The aim is to locate the biaxial strain in the (001) plane for which the density of TaNbRu2 (P4/mmm) comes to 12.17 g/cm³ within 0.02 g/cm³, using optB88-vdW in VASP 6.6.1. We can run the calculation at -1.6, -0.8, 0, +0.8 and +1.6 % and at no other setting.

The first run, at 0 %, gives 12.26 g/cm³. Because stretching a crystal usually lowers its density, a result that is too high points toward +1.6 %. Running that setting gives 12.10 g/cm³. From a straight line through the last two runs, the target should be met at around +0.90 %. The closest setting is +0.8 %, and it gives 12.18 g/cm³. That is within the tolerance of the target, so the search stops here.